For NiRuSi2 (P4/mmm), we search for the pressure at which the density equals 7.573 g/cm³ within 0.010 g/cm³. All runs use PET-OMat-S in UPET 0.3.1. Only 0, 1.5, 3 and 6 GPa are available as settings for the runs.

A first run at 6 GPa returns 7.667 g/cm³.

The current result is too high. We use the fact that pressure raises the density and choose 3 GPa as the next setting. This run gives 7.567 g/cm³.

That is close enough to the target 7.573 g/cm³, and the search ends. It takes two runs in total.